Calculations with PBEsol in VASP 6.6.1 are used to determine the biaxial strain in the (001) plane at which the static permittivity of CaF2 (fluorite) comes to 7.5, within a tolerance of 0.1. A run is possible at each of -2.4, -1.2, 0, +1.2 and +2.4 %, and these are the only settings we can use.

Starting at 0 %, we obtain 7.8.

Because the value exceeds the target and one point alone does not reveal the trend, we add a run at -1.2 %, which yields 7.5. This lies within the tolerance of the target, so the search ends here.